The pressure at which the band gap of Sr2TiPbO6 (Amm2) attains 2.010 eV, within 0.040 eV, was located by means of HSEsol calculations in VASP. Prior to these calculations, all structures were relaxed with PBE. Runs are available at 0, 3, 6, 9 and 12 GPa and at no other settings.

An initial calculation at 0 GPa returned 1.946 eV. An extreme setting was used for the first run, and its value fell short of the target. The remaining candidates therefore all lay to one side of it. Moving to 6 GPa gave 2.220 eV. As the target lies between the values at 0 GPa and 6 GPa, a calculation at 3 GPa followed. This gave 2.125 eV. No setting met the tolerance. The target of 2.010 eV lies between the results for 0 GPa and 3 GPa, which are neighbouring settings, but neither result is close enough. The nearer of the two is 0 GPa, with 1.946 eV, and linear interpolation between them places the target at about 1.1 GPa.